I looked for the pressure that gives HfC (rock salt) a lattice parameter a of 4.627 Å, allowing 0.005 Å either way. The calculations use MACE-MPA-0 in MACE. The available runs cover 0, 5, 10, 15 and 20 GPa and nothing in between.

Starting at 20 GPa, I obtain 4.555 Å. At this point the value was too low, and it is known that pressure usually shortens the lattice parameters. Following that, I tried 15 GPa, which gave 4.577 Å. A straight line through the last two runs reaches the target at about 3.6 GPa. The nearest setting available is 5 GPa, which gives 4.625 Å. That is close enough, so no further runs were needed.